**Finding the share of N replaced by P that gives AlGa5N6 (Cm) the wanted lattice parameter a**

I wanted to find the share of N replaced by P at which AlGa5N6 (Cm) had a lattice parameter a of 12.299 Å, to within 0.100 Å, and ran SevenNet-l3i5 calculations in SevenNet 0.13.0 to find it. Only the settings 0, 16.7, 50, 83.3 and 100 % were available for runs, so I could not check anything in between.

I started at 83.3 %, which gave 14.035 Å. Too high, and one point was not enough to know the direction. A second run at 16.7 % gave 12.255 Å. With that run inside the tolerance, the search was complete after two runs.